This entry tracks a search for the biaxial strain in the (0001) plane that brings the strain normal to the plane of SnS2 (CdI2 type) to −1.15 %, within 0.10 %, using MACE-MPA-0+D3(BJ) calculations in MACE 0.3.16. Calculations are available only at the following settings: -1.6, -0.8, +0.8 and +1.6 %.

A first calculation at −1.6 % yields 1.02 %. The value so far is too high. Since a crystal that is stretched in a plane usually gets thinner across it, the next setting to try is +0.8 %, which gives −0.55 %.

From the last two runs, a linear estimate places the target at about +1.72 %. At +1.6 %, the closest available setting, the result is −1.16 %. That is close enough to the target of −1.15 %, and the search ends.

The runs described in this entry are summarised below, in the order in which they were run.

```
strain (%)	normal strain (%)
-1.6	1.02
0.8	-0.55
1.6	-1.16
```